This section determines the biaxial strain in the (0001) plane at which SiGe5 (P3m1) attains a minimum direct gap of 0.70 eV, with a tolerance of 0.04 eV. All runs use HSE06 in PySCF. The structures used here come from an earlier relaxation with PBEsol. Calculations can be run only at the settings -2, -1, 0, +1 and +2 %.

The first run, at 0 %, gives 0.95 eV.

The result lies above the target. A single run cannot reveal the trend, so the next run is at -1 %. The value there is 1.08 eV.

The last two runs define a straight line. It meets the target at roughly +1.9 %, so the next run is at +2 %. The value is 0.42 eV.

A straight line through the last two runs reaches the target at about +0.7 %. The nearest available setting is +1 %, and it gives 0.69 eV.

This value is close enough to the target of 0.70 eV. No further run is needed.